From 10 crystals that contain caesium, a crystal with an effective hole mass of 1.41 mₑ, within 0.05 mₑ, is to be found. Candidates are calculated singly with r2SCAN in the unnamed code.

The table below lists the band gap of every candidate, as obtained in earlier calculations.

```
candidate	structure	band gap (eV)
Cs2Sn2O3	R-3m	1.30
Cs3Sb	Fm-3m	1.28
CsRbPb2Cl6	Pmn2_1	3.67
Cs4GeSnICl11	Cm	2.06
CsMgBi	P4/nmm	1.00
Cs2BrCl	P4/mmm	5.43
CsCl	CsCl type	5.91
CsKSn4Cl10	I422	3.31
CsRbO2	Imm2	2.17
Cs2Ag2SiGeO6	C2	2.00
```

Earlier results for crystals that contain caesium show that those with a larger band gap mostly have a larger effective hole mass. This is used to guide the choice of candidates.

1. First, CsKSn4Cl10 is calculated. Its effective hole mass is 1.73 mₑ.
2. Since the value is too high, CsRbO2 is calculated next for its smaller band gap of 2.17 eV. The result is 1.97 mₑ.
3. The result for CsRbO2 moved away from the target, against the rule of thumb, so the band gap is not all that counts. The search is continued. Since the value is too high, Cs3Sb is calculated next for its smaller band gap of 1.28 eV. The result is 0.82 mₑ.
4. A straight line through the last two points meets the target at a band gap of about 1.74 eV. The nearest remaining crystal is Cs2Ag2SiGeO6 (2.00 eV), which gives 1.23 mₑ.
5. The linear estimate based on the last two results is a band gap of 2.32 eV. Cs4GeSnICl11, with 2.06 eV, is the closest candidate left, and 1.38 mₑ is obtained.

The crystal sought is thus identified after five runs.